Search over strain along [100] under uniaxial stress for the transverse strain of NiAuSn (I4/mmm)

The question was at which strain along [100] under uniaxial stress the transverse strain of NiAuSn (I4/mmm) reached 0.54 %, within 0.05 %. It was answered with r2SCAN+rVV10 calculations in the unnamed plane-wave code. Runs were available for -1.5, -0.75, +0.75 and +1.5 %, and only for these.

At +1.5 %, the starting point, the result was −0.49 %.
It is known that a crystal that is stretched in one direction usually shrinks across it. With the value too low, +0.75 % was chosen next and gave −0.25 %.
A straight line through the last two runs reached the target at about −1.72 %. The nearest available setting was −1.5 %, which gave 0.53 %.
The search ended here, since the result was within the tolerance.

All runs are collected in the table below, in the sequence in which they were performed.

```
strain (%)  transverse strain (%)
1.5                         −0.49
0.75                        −0.25
−1.5                         0.53
```